Finding the strain along [0001] under uniaxial stress that gives Al3AsPN (P3m1) the wanted transverse strain

We looked for the strain along [0001] under uniaxial stress at which the transverse strain of Al3AsPN (P3m1) comes to -0.391 %, give or take 0.070 %. All runs were done with PBEsol in Quantum ESPRESSO. Keep in mind that results exist only at -2.4, -1.2, +1.2 and +2.4 %.

The first run, at +2.4 %, gives -0.677 %. The value so far is too low. Since a crystal that is stretched in one direction usually shrinks across it, the next setting to try is +1.2 %, which gives -0.388 %.

This is close enough to the target of -0.391 %, and the search ends after two runs. Between the runs, an interpolated estimate for exactly -0.391 % is about +1.21 %.